## Screening films with (11-20) faces by surface energy

Of 10 films with (11-20) faces, I want the one whose surface energy is 1.941 J/m², within 0.100 J/m². Calculations with PBEsol in the unnamed plane-wave code are done for one candidate at a time.

The following table shows the mean nearest-neighbour distance of the candidates, as obtained in earlier calculations.

| candidate | crystal structure | film | mean nearest-neighbour distance (Å) |
|---|---|---|---|
| Co3Ru4(11-20) | R-3m | 3.9 Å | 2.392 |
| SrCaCu2P2(11-20) | P-3m1 | 8.0 Å | 2.458 |
| NaCoO2(11-20) | R-3m | 7.2 Å | 1.970 |
| Zr2CN(11-20) | R-3m | 4.9 Å | 2.234 |
| ScTlS2(11-20) | P6_3/mmc | 3.7 Å | 2.591 |
| GaSb(11-20) | wurtzite | 6.5 Å | 2.633 |
| ScInS2(11-20) | P6_3/mmc | 3.7 Å | 2.563 |
| V3Al2WC2(11-20) | P3m1 | 4.4 Å | 2.122 |
| AgPtBi2(11-20) | P-3m1 | 8.9 Å | 2.760 |
| Hg2TeSe(11-20) | P3m1 | 11.2 Å | 2.659 |

For films with (11-20) faces, earlier results suggest that a larger mean nearest-neighbour distance mostly goes with a lower surface energy, and the choice of candidates follows this. First candidate: Co3Ru4(11-20), with a surface energy of 3.041 J/m². That is too high, so the next candidate should have a larger mean nearest-neighbour distance: GaSb(11-20), with 2.633 Å. It gives 0.509 J/m². A straight line through the last two results puts the target at a mean nearest-neighbour distance of about 2.497 Å. Of those left, SrCaCu2P2(11-20) comes nearest (2.458 Å). It gives 1.124 J/m². Summary after three runs: the search found no crystal. With 1.941 J/m² as the target, the search rule and the results in hand place the wanted mean nearest-neighbour distance between 2.392 Å and 2.458 Å, and no remaining candidate has a value there. The closest result was 1.124 J/m², for SrCaCu2P2(11-20).